At which share of O replaced by S does the volume per atom of W2MoO9 (Cmmm) reach 19.6 Å³, within 0.8 Å³? We answer this with PET-MAD-S 1.6 calculations in UPET 0.3.1. Calculations are available only at 0, 33.3, 66.7, 88.9 and 100 %.

A first calculation at 66.7 % yields 22.3 Å³. A second point is needed, as the value is too high and its trend unknown. At 33.3 %, it is 18.1 Å³. Settings 33.3 % and 66.7 % are neighbours whose results enclose the target of 19.6 Å³. Neither is within tolerance, so no setting qualifies. The closest result, 18.1 Å³, comes from 33.3 %. A linear estimate places the target at about 45 %.